Here the target is a formation energy of -0.99 eV/atom, within 0.04 eV/atom. There are 14 crystals that contain vanadium to choose from. We work through them one at a time with PBE+D3(BJ) in GPAW. The table below gives the known mean atomic mass of each candidate.

| candidate | mean atomic mass (u) |
|---|---|
| TiVCl6 (P-31m) | 39 |
| VMoTeS3 (P3m1) | 62 |
| VRe3Se3S5 (P3m1) | 84 |
| V2W2Se5S3 (Pm) | 80 |
| VReTeS3 (Pmn2_1) | 77 |
| ZrVSe2S2 (Pm) | 61 |
| VSnSe2S2 (Pm) | 65 |
| VRhGe2Te6 (R3) | 106 |
| VPBr (P-6m2) | 54 |
| V2WMoS8 (P-6m2) | 53 |
| VInAs2I2 (Cm) | 95 |
| Hf2VTe3Se3 (P3m1) | 114 |
| VSn2S6 (C2/m) | 53 |
| VPt3Te8 (P2/m) | 138 |

We use a rule from earlier results for crystals that contain vanadium. A higher mean atomic mass usually comes with a higher formation energy. This guides the choice. Our first choice is VPt3Te8. The calculation gives -0.34 eV/atom. A lower mean atomic mass should bring the value down. So we try VInAs2I2, at 95 u. The result is -0.24 eV/atom. Against the rule of thumb, VInAs2I2 takes us further from the target. The mean atomic mass is clearly not the only factor. We keep going. A lower mean atomic mass should bring the value down. So we try TiVCl6, at 39 u. The result is -1.54 eV/atom. The last two results, joined by a straight line, point to a mean atomic mass of roughly 63 u. Next: VMoTeS3 (62 u), result -0.79 eV/atom. Drawing a straight line through the last two results suggests a mean atomic mass of about 56 u. Next is VPBr, which comes nearest with 54 u. It returns -0.30 eV/atom. VPBr does not follow the rule of thumb. Its result is further from the target. Other things besides the mean atomic mass matter, so we press on. A lower mean atomic mass should bring the value down. So we try V2WMoS8, at 53 u. The result is -0.99 eV/atom. That is the crystal we wanted. It took six runs.